This search sought the pressure giving Al2GaBN4 (P3m1) a band gap of 3.67 eV, within 0.02 eV. All runs used optB88-vdW with CP2K 2026.2. The geometries came from an earlier relaxation with PBEsol. Runs were possible only at 0, 3, 6, 9 and 12 GPa.

At 3 GPa, the first run gave 3.60 eV. Since the result was too low and the direction was not yet known, a run at 6 GPa was added. It returned 3.68 eV. That met the target of 3.67 eV within the tolerance, which closed the search. The runs, interpolated, gave about 5.62 GPa as the setting for exactly 3.67 eV.